## Finding the strain along [110] under uniaxial stress that gives GaSb (I-4m2) a chosen volume per atom

Our task is to find the strain along [110] under uniaxial stress that brings the volume per atom of GaSb (I-4m2) to 22.575 Å³, within 0.010 Å³. Each trial is a calculation with PBEsol, run in VASP 6.6.1. Not every setting can be computed. The runs are limited to -2.25, -1.5, -0.75 and 0 %.

The search begins at 0 %, and this run gives 22.844 Å³.

Here the result is too high. Since stretching a crystal usually gives it more volume, we can tell where to look rather than guess. The next run uses -1.5 %, and it yields 22.642 Å³.

A linear estimate from the last two runs puts the target at about -2.00 %. The closest setting we can use is -2.25 %, and it gives 22.569 Å³.

That is close enough to 22.575 Å³, and we can stop here.